For ZrHf2SiO8 (I-4m2), the biaxial strain in the (001) plane is varied until the in-plane stress reaches 2.99 GPa within 0.50 GPa. Each run is a PBEsol calculation in VASP. Results are available for -1.5, -0.75, +0.75 and +1.5 %, and nowhere in between.

A first calculation at -0.75 % yields -2.81 GPa. It is known that more stretching needs more tensile stress. With the current value too low, the next setting is +1.5 %, and it gives 5.15 GPa. Drawing a straight line through the last two results puts the target near +0.89 %. The closest setting on offer, +0.75 %, gives 2.66 GPa. This is within the tolerance, so the search ends here.